Among 11 crystals that contain oxygen, which one has a formation energy of −1.637 eV/atom? The tolerance is 0.080 eV/atom. Candidates are calculated one after another with LAK in VASP. For each candidate, the volume per atom is already available from earlier calculations. These values are collected in the following table.

```
candidate,structure,volume per atom (Å³)
CaHfO3,cubic perovskite,13.68
KLaHf2O6,I-42m,13.77
LaAlO3,R-3c,11.14
SrBiAsO6,P312,14.48
Ca3InO,Pm-3m,23.68
Li2TaNbO6,Fm-3m,12.37
ZrHfO4,P-4m2,11.45
CaSnB2O6,R-3,11.11
HfTiPb2O6,P4/mmm,13.43
Ag3AsO4,P-43n,15.30
SnSiO4,I-4,17.87
```

Among crystals that contain oxygen, a larger volume per atom mostly goes with a higher formation energy. The search uses this rule to choose the next candidate.

We start with ZrHfO4. The calculation gives −3.854 eV/atom.

The result falls short of the target. So we choose SnSiO4, whose volume per atom is larger at 17.87 Å³. Its result is −2.311 eV/atom.

This is too low. A crystal with a larger volume per atom is next: Ca3InO, with 23.68 Å³. It gives −1.548 eV/atom.

After three runs, the screening stops without a suitable crystal. The wanted volume per atom should lie between 17.87 Å³ and 23.68 Å³, given the results and the rule that guided the search. No candidate left to try falls inside this window. The nearest value came from Ca3InO, with −1.548 eV/atom.